Selection of films that contain copper by surface energy

Calculations with r2SCAN in VASP are used to search 8 films that contain copper for a surface energy of 1.0 J/m², within 0.1 J/m². One candidate is calculated at a time. The candidates and their mean nearest-neighbour distance, as obtained in earlier calculations, are listed in the table below.

| candidate | crystal structure | film | mean nearest-neighbour distance (Å) |
|---|---|---|---|
| Cu3AuSn4(10-10) | P-3m1 | 10.8 Å | 2.5897 |
| Cu2As(100) | P4/nmm | 7.5 Å | 2.4063 |
| ScCu2IN2(11-20) | P-6m2 | 8.1 Å | 2.1003 |
| LuCoCuP2(100) | I-4m2 | 3.8 Å | 2.2689 |
| Ga2Cu(001) | P4/mmm | 11.5 Å | 2.5950 |
| Cu3Pt(111) | Cu3Au type | 6.4 Å | 2.5703 |
| LaCuSeO(100) | P4/nmm | 8.0 Å | 2.3360 |
| Cu2SiSeS2(010) | Imm2 | 5.5 Å | 2.1730 |

Within films that contain copper, earlier results show a higher surface energy for most of those with a larger mean nearest-neighbour distance. This serves as a guide in choosing among the candidates.

1. The initial candidate is Cu2SiSeS2(010), which gives 0.4 J/m².
2. To raise the result, the next crystal has a larger mean nearest-neighbour distance: Cu2As(100), at 2.4063 Å. Its calculation gives 0.9 J/m².

This is the crystal in question, and no further candidates are examined.